**In search of the right share of Li replaced by Na: the electronic permittivity of LiCl (rock salt)**

My question here is simple: what share of Li replaced by Na brings the electronic permittivity of LiCl (rock salt) to 2.578, give or take 0.030? To find out, I ran PBEsol calculations in VASP. I could only run the calculations at 0, 25, 50, 75 and 100 %, so the answer has to come from those settings.

At 0 %, the result is 3.082. At the edge of the available range, the first setting gives a value above the target. The search is thus restricted to one side. Setting 25 % is tried next and yields 2.902. By a straight line through the last two points, the target should lie around 70 %. At 75 %, the nearest setting, the result is 2.657. Drawing a straight line through the last two results, I expect the target near 91 %. I ran the closest available setting, 100 %, and got 2.565. That is close enough to the target of 2.578, so the search ends after four runs.